# HgF (I4/mmm): pressure required for a given volume per atom

This search determined the pressure at which the volume per atom of HgF (I4/mmm) equalled 19.08 Å³ within 0.05 Å³, using optPBE-vdW in VASP 6.6.1. Only the settings 0, 0.5, 1 and 1.5 GPa were open to calculation.

The search began at 1 GPa, where the calculation gave 19.21 Å³. It was known that pressure lowers the volume per atom. As the value was too high, 1.5 GPa was chosen next, and it gave 18.96 Å³. 1 GPa and 1.5 GPa were neighbouring settings, and the target of 19.08 Å³ lay between their results, but neither result was within the tolerance. The closer one came from 1.5 GPa, with 18.96 Å³. A straight line between the two results reached 19.08 Å³ at about 1.26 GPa.